### Which of the crystals of three elements meets a target effective electron mass

The aim is to find, among 12 crystals of three elements, one with an effective electron mass of 1.051 mₑ, give or take 0.020 mₑ. Candidates are calculated one by one with r2SCAN+D3(BJ) in VASP. Earlier calculations already give the band gap of each candidate:

```
candidate         band gap (eV)
ZnHgSe2 (P-4m2)            0.39
H3CF (P2_1/c)              7.66
BiTeCl (P6_3mc)            1.51
LiAgCl2 (P4/mmm)           1.92
InSiTe3 (P-31m)            0.66
P2Te2Se (R-3m)             0.33
SiTeS (Ima2)               1.30
Al4Se3S3 (P2/m)            1.03
CsK3H4 (Pm-3m)             2.94
ZnSn3O4 (Pmm2)             0.58
Sb6Te7Se2 (C2/m)           0.34
GaB3N4 (Imm2)              1.93
```

Previous results for crystals of three elements point to a simple pattern. Where the band gap is larger, the effective electron mass is mostly larger as well, and the search follows that. Candidate one is P2Te2Se, and it gives 0.080 mₑ. Since the value falls short, we turn to H3CF, with a larger band gap of 7.66 eV. The result is 1.037 mₑ. This is the crystal we were looking for, found after two runs.